At which biaxial strain in the (001) plane does the density of TiTa2Al9 (Fmmm) come to 5.69 g/cm³, within 0.01 g/cm³? We answered this with PBEsol calculations in VASP 6.6.1. Only 0, +0.5, +1 and +1.5 % are available as settings for the runs.

Starting at 0 %, we obtain 5.79 g/cm³. It is known that stretching a crystal usually lowers its density. The result so far was too high, so the next setting was +0.5 %. This gave 5.74 g/cm³. From a straight line through the last two results, the target lies at about +1.00 %. At +1 %, the closest setting, the value is 5.69 g/cm³. This is within the tolerance, and the search ends.